**Finding a target formation energy in crystals that contain tin**

We search 15 crystals that contain tin for one with a formation energy of -0.4186 eV/atom, within 0.0600 eV/atom. Each candidate is calculated separately with PBE+D3(BJ) in CP2K. Each candidate's mean atomic mass is given here:

| candidate | mean atomic mass (u) |
|---|---|
| GeSnO4 (I4_1md) | 42.6 |
| Sn3Se4S2 (P-1) | 81.8 |
| SnO2 (rutile) | 50.2 |
| SnO (Cmc2_1) | 67.4 |
| ZnSnSe2 (R3m) | 85.5 |
| Ba2SnPbCl8 (P4mm) | 73.7 |
| CaCuSnO4 (I4mm) | 40.9 |
| Si2Sn (Cm) | 58.3 |
| K2SnPbO3 (C2) | 64.6 |
| AuSn (NiAs type) | 157.8 |
| GeSn (wurtzite) | 95.7 |
| MgCuSn (half-Heusler) | 68.9 |
| CuAuSn8 (C222) | 121.0 |
| SrInSn (Pnma) | 107.0 |
| CdSnO3 (Cm) | 55.8 |

Earlier results for crystals that contain tin show that a higher mean atomic mass mostly goes with a higher formation energy. This guides the choice.

First candidate: GeSn, with 0.0622 eV/atom.

Too high. Next is Ba2SnPbCl8, whose mean atomic mass is lower, at 73.7 u. The result is -1.9062 eV/atom.

A straight line through the last two results puts the target at a mean atomic mass of about 90.3 u. Of the remaining crystals, ZnSnSe2 comes nearest (85.5 u). It gives -0.3937 eV/atom.

That is the crystal we were after. The search ends.